Which of 13 crystals that contain niobium has a minimum direct gap of 2.42 eV, within 0.07 eV? The minimum direct gap is calculated with WC in GPAW, one candidate at a time.

The mean atomic mass of each candidate is already known and is listed below.

```
candidate,mean atomic mass (u)
NbRhSn (half-Heusler),105
NbRhGe (half-Heusler),89
NaNbO3 (cubic perovskite),33
NbRhSi (half-Heusler),75
KNbO3 (cubic perovskite),36
NaNbO3 (P4mm),33
RbNbO3 (cubic perovskite),45
KNbO3 (P4mm),36
Cs2TaNbO6 (P4/mmm),64
Li2NbBiO6 (R3),41
CsNbO3 (P4mm),55
NbRhPb (half-Heusler),134
K2TaNbO6 (P4/mmm),45
```

To choose among the candidates, we use what earlier results show for crystals that contain niobium: a higher mean atomic mass mostly comes with a smaller minimum direct gap.

1. For Li2NbBiO6, the first candidate, the result is 1.79 eV.
2. The value falls short, so the next choice is NaNbO3 (cubic perovskite), with a lower mean atomic mass of 33 u. It comes out at 2.39 eV.

So this crystal meets the target 2.42 eV, and no further candidates need to be checked.